This search looks for the share of Hf replaced by Zr that gives HfO2 (P4_2/nmc) a lattice parameter c of 5.3131 Å, within 0.0030 Å. All runs use LAK in VASP. The available settings are 0, 25, 50, 75 and 100 %, and no others can be run.

The first run, at 50 %, gives 5.2857 Å. That falls short of the target. To see which way to go we need a second run, at 0 %, and it gives 5.2549 Å. The last two runs, joined by a straight line, point to about 94 %. So we take 100 %, the closest available setting, which gives 5.3118 Å. This is close enough to the target of 5.3131 Å, which ends the search after three runs.

All runs mentioned so far are listed below in the order they were carried out.

```
share replaced (%)   c (Å)
50                  5.2857
0                   5.2549
100                 5.3118
```